The task is to find, among 9 crystals of space group I-4, a crystal with a maximum zone-centre phonon frequency without LO shift of 496.07 cm⁻¹ within 20.00 cm⁻¹. We calculate one candidate after another with PET-OMAD-S, using UPET.

The following table shows the mean nearest-neighbour distance of the candidates, which earlier calculations provide.

| candidate | mean nearest-neighbour distance (Å) |
|---|---|
| Li2CuPS4 | 2.18 |
| CdSO4 | 1.60 |
| CuAu2PS4 | 2.21 |
| Mg2GeSnP4 | 2.41 |
| ZrSiGe2N4 | 1.93 |
| HfHg2Se4 | 2.56 |
| LiIn2AgTe4 | 2.74 |
| AlGaAg2S4 | 2.33 |
| LiIn2AgSe4 | 2.56 |

Earlier results show a trend for crystals of space group I-4. When their mean nearest-neighbour distance is larger, their maximum zone-centre phonon frequency without LO shift is mostly lower, so I let this guide the choice.

The search opens with LiIn2AgTe4, which gives 331.38 cm⁻¹. With the result below the target, we turn to a smaller mean nearest-neighbour distance. The candidate LiIn2AgSe4 has a mean nearest-neighbour distance of 2.56 Å and gives 335.60 cm⁻¹. Because the result is too low, we move to a smaller mean nearest-neighbour distance and choose AlGaAg2S4 (2.33 Å). Its result is 420.35 cm⁻¹. A linear estimate from the last two results points to a mean nearest-neighbour distance of about 2.12 Å. Li2CuPS4 comes closest among those left, with 2.18 Å, and gives 505.80 cm⁻¹. This ends the search: Li2CuPS4 gives 505.80 cm⁻¹, close enough to the target, after four runs.